Search among crystals that contain cadmium for a crystal with a specified volume per atom

Among 8 crystals that contain cadmium, the aim was to find one with a volume per atom of 24.5 Å³ within 0.8 Å³. The volume per atom was calculated for one candidate at a time with PET-OMat-S in UPET 0.3.1.

Known values of the mean atomic mass for all candidates were as follows.

| candidate | structure | mean atomic mass (u) |
|---|---|---|
| ZnCdSeS | R3m | 72 |
| MgZn2CdS4 | P3m1 | 49 |
| MgCd2Te3 | I-4m2 | 105 |
| Cd4Te2SeS | P3m1 | 102 |
| InCd3As2P | P-6m2 | 90 |
| MgCd2Ag | Heusler | 89 |
| Mn3Cd2Ni3C2 | P4mm | 59 |
| VCd2BO6 | R3 | 38 |

Among crystals that contain cadmium, earlier results showed that the volume per atom was mostly larger where the mean atomic mass was higher, and candidates were chosen accordingly. The first candidate was MgZn2CdS4, for which the volume per atom came out as 22.4 Å³. As the last result was too low, the search moved to a higher mean atomic mass and took ZnCdSeS (72 u), giving 24.8 Å³. This crystal met the requirement, and the search ended after two runs.